Screening films with (10-10) faces by surface energy

Which of 12 films with (10-10) faces has a surface energy of 0.5 J/m², within 0.1 J/m²? Each candidate is calculated in turn. The calculations use PET-OMat-S in UPET. For each candidate, the mean nearest-neighbour distance is known from previous calculations. The table collects these values.

| candidate | crystal structure | film | mean nearest-neighbour distance (Å) |
|---|---|---|---|
| FeAuTe2(10-10) | P-3m1 | 14.3 Å | 2.69 |
| AlSb(10-10) | wurtzite | 11.3 Å | 2.66 |
| Al2Ru(10-10) | CdI2 type | 4.9 Å | 2.48 |
| TaSiC2(10-10) | P6_3mc | 5.5 Å | 1.92 |
| AlP(10-10) | wurtzite | 13.5 Å | 2.35 |
| CdPbSeS(10-10) | P6_3mc | 10.7 Å | 2.68 |
| Mo2N(10-10) | P6_3/mmc | 5.0 Å | 2.10 |
| VMoN2(10-10) | P6_3/mmc | 12.1 Å | 2.06 |
| NbVC2(10-10) | R-3m | 5.3 Å | 1.98 |
| Al3Ni2(10-10) | P-3m1 | 3.5 Å | 2.39 |
| Ni(10-10) | hcp | 4.3 Å | 2.41 |
| Al3In3SbAs3P2(10-10) | P31m | 6.2 Å | 2.46 |

Earlier results cover films with (10-10) faces. In them, a lower surface energy usually accompanies a larger mean nearest-neighbour distance. That trend guides which candidate comes next.

1. The first candidate is Mo2N(10-10). Its surface energy comes out at 2.4 J/m².
2. That is too high. The next candidate has a larger mean nearest-neighbour distance. It is AlSb(10-10), with a mean nearest-neighbour distance of 2.66 Å. It gives 0.5 J/m².

That is the crystal looked for. No further candidates are needed.